The question is at which biaxial strain in the (100) plane the density of Si2GeSnC2 (Cm) reaches 4.94 g/cm³, within 0.01 g/cm³. I answered it with PET-OMat-S calculations in UPET. Settings other than -1.5, -0.75, 0, +0.75 and +1.5 % cannot be run.

I started at 0 %, which gives 4.88 g/cm³.

The value so far is too low. Since stretching a crystal usually lowers its density, the next run was −1.5 %, which gave 4.99 g/cm³.

A linear estimate through the last two runs gives about −0.82 %. −0.75 % is the nearest setting there, with 4.94 g/cm³.

This lies within the tolerance of the target, which ends the search.